The aim was to find the biaxial strain in the (001) plane at which the density of AlGa5As6 (Cm) reached 4.984 g/cm³ within 0.007 g/cm³. This was determined from r2SCAN calculations in VASP 6.6.1. The grid of settings comprised -1, -0.5, 0, +0.5 and +1 % only.

The search began at −0.5 %, where the value was 5.047 g/cm³.

Because stretching a crystal usually lowers its density, and the result up to that point was too high, +0.5 % was chosen next. It gave 4.981 g/cm³.

The value was within the tolerance, and the search was complete after two runs.